Selecting from crystals that contain tin by Young's modulus

Calculations with PBEsol in VASP, done for one candidate at a time, are used to find which of 10 crystals that contain tin has a Young's modulus of 183 GPa, within 10 GPa. Earlier calculations give the following values of volume per atom for the candidates.

```
candidate	structure	volume per atom (Å³)
In2CdSnP4	I-42m	25.248
GeSnTeSe	R3m	26.372
CsSnAs	P6_3mc	34.935
K4SnS4	P-43m	29.819
SnPbF4	P4/mmm	16.634
BaTi2SnO6	P4/mmm	12.268
VCo2Sn	Heusler	13.068
Fe3SnC	Pm-3m	10.862
Si4SnC5	R3m	11.399
Sc2TiSnO7	Cm	13.718
```

Guiding the choice is a trend seen in earlier results for crystals that contain tin: a larger volume per atom mostly goes with a lower Young's modulus.

1. For GeSnTeSe, the first candidate, the result is 73 GPa.
2. With the value below the target, SnPbF4 is tried next for its smaller volume per atom of 16.634 Å³. The result is 63 GPa.
3. With SnPbF4, the result moved away from the target, so factors other than the volume per atom play a part. The search goes on. Since the result is too low, the next candidate has a smaller volume per atom. Fe3SnC, with 10.862 Å³, gives 386 GPa.
4. Next is Sc2TiSnO7, with a volume per atom of 13.718 Å³, closest among the remaining candidates to the estimate of 14.490 Å³ from a straight line through the last two results. It gives 115 GPa.
5. Linear estimate from the last two results: a volume per atom of about 13.001 Å³. Nearest among those left is VCo2Sn with 13.068 Å³. Its result is 188 GPa.

The target of 183 GPa is met within the tolerance by this crystal, and no further candidates are needed.